Which of these 15 crystals with the spinel structure comes to a density of 5.7 g/cm³ within 0.1 g/cm³? Candidates are taken one at a time, with SevenNet-l3i5 calculations in SevenNet.

The mean atomic mass is available for all the candidates, as follows.

```
candidate  mean atomic mass (u)
Mn2GeO4                      35
AlFe2O4                      29
CdRh2O4                      55
ZnIn2Se4                     87
ZnIn2S4                      60
Cd2SnO4                      58
Mg2PbO4                      46
Sc2ZnO4                      31
MgTi2O4                      26
Mn2NiS4                      42
Ga2CdSe4                     81
ZnGa2O4                      38
Fe2SiO4                      29
NaTi2O4                      26
Co2GeO4                      36
```

Previous results suggest that, for crystals with the spinel structure, the density is mostly higher where the mean atomic mass is higher. Candidates are picked with this in mind. We begin with Fe2SiO4. Its density is calculated as 4.7 g/cm³. Below target, hence a candidate with a higher mean atomic mass: Mn2NiS4, with 42 u, giving 4.4 g/cm³. With Mn2NiS4 the value moved away from the target rather than towards it, which shows that mean atomic mass is not the whole story. The search continues. As the result is below the target, the next candidate should have a higher mean atomic mass. ZnIn2S4, at 60 u, comes out at 4.5 g/cm³. Since that is too low, Ga2CdSe4 is run next for its higher mean atomic mass (81 u). It gives 5.5 g/cm³. The last two results, joined by a straight line, point to a mean atomic mass of about 85 u. Running ZnIn2Se4 (87 u), the nearest remaining, gives 5.6 g/cm³. This crystal is the one sought, and the search ends.